The question addressed here is the biaxial strain in the (010) plane needed for the density of WMo3Se8 (Imm2) to reach 7.274 g/cm³ within 0.020 g/cm³. It is answered by GFN1-xTB calculations run in tblite. Calculations are available only at 0, +1.2, +2.4 and +3.6 %.

The initial run is made at +1.2 % and gives 7.577 g/cm³. It is known that stretching a crystal usually lowers its density. Given a result that is too high, the search continued with +3.6 %, which gave 7.275 g/cm³. This lies within the tolerance, and the search ends after two runs.